For CoNiRu (P3m1), we seek the biaxial strain in the (0001) plane at which the maximum atomic spin moment comes to 1.40 μB within 0.01 μB, using WC calculations in FLEUR. The calculations rest on structures relaxed earlier with PBEsol. Calculations are available only at 0, +1, +2 and +3 %, so the answer must be chosen from these settings.

In the first run, at 0 %, the value obtained is 1.33 μB. A value below the target at the extreme first setting leaves only the settings on one side. Of these, +2 % comes next and yields 1.40 μB. The result is within the tolerance, which ends the search after two runs.